We search 13 crystals of space group R3 for one whose Debye temperature equals 214 K within 20 K. Each candidate in turn gets a calculation with PET-OMAD-S in UPET 0.3.1. The table below lists the mean atomic mass of each candidate, which is already known:

```
candidate,mean atomic mass (u)
Mg2ZrTiS6,38.0
Si13Ge,31.3
Pd4Se5S3,76.4
Cd6TeSe5,99.7
Mg2SiGeO6,24.5
AlGa3O6,33.2
Nb3V3GaGe,71.7
Ta3MoS6,83.1
Sc3Al2GaN6,28.5
Si13Sn,34.6
Pd4Si3Ge,72.8
Li7NbO6,17.0
Ge3Sn3N8,49.0
```

The choice follows a trend from earlier results for crystals of space group R3: those with a higher mean atomic mass mostly have a lower Debye temperature.

Starting with Ge3Sn3N8, we find a Debye temperature of 409 K.

The result lies above the target. We therefore turn to Pd4Si3Ge, whose mean atomic mass of 72.8 u is higher, and obtain 227 K.

With this result, the search has found the crystal it needs.